A target formation energy among crystals that contain titanium

This brief searches 12 crystals that contain titanium for a formation energy of -0.504 eV/atom within 0.090 eV/atom. Candidates are calculated one by one with PBE in Quantum ESPRESSO 7.5.

The mean nearest-neighbour distance of each candidate, from earlier calculations, is listed below.

| candidate | structure | mean nearest-neighbour distance (Å) |
|---|---|---|
| TiNi3 | P6_3/mmc | 2.517 |
| TiV3O6 | R3m | 1.772 |
| Ti3AlGe2 | P6_3/mmc | 2.585 |
| Zr5TiN6 | P-3m1 | 2.263 |
| TiNb2C3 | Immm | 2.201 |
| TiTe | NiAs type | 2.801 |
| Ti4AlC3 | P6_3/mmc | 2.202 |
| Ti8SeC2S | C222 | 2.165 |
| BaTi2PbO6 | I4mm | 2.021 |
| Ti3Co3Si2Ge | P-6 | 2.420 |
| MgTi2O5 | Cmcm | 1.899 |
| BaSr2Ti2SnO9 | P3m1 | 2.141 |

Among crystals that contain titanium, a larger mean nearest-neighbour distance has mostly gone with a higher formation energy in earlier results. The choice follows this.

Candidate one is Ti4AlC3: -0.844 eV/atom.

The last result is too low, so a crystal with a larger mean nearest-neighbour distance comes next: Zr5TiN6, at 2.263 Å. It gives -1.736 eV/atom.

Against the rule of thumb, Zr5TiN6 lands further from the target. The mean nearest-neighbour distance alone does not decide the outcome, and the search goes on. As the value is below the target, Ti3AlGe2 is chosen next for its larger mean nearest-neighbour distance of 2.585 Å. It yields -0.288 eV/atom.

The straight line through the two latest results meets the target at a mean nearest-neighbour distance near 2.537 Å. The next candidate, TiNi3 (2.517 Å), returns -0.481 eV/atom.

This crystal is the one sought, and the search ends.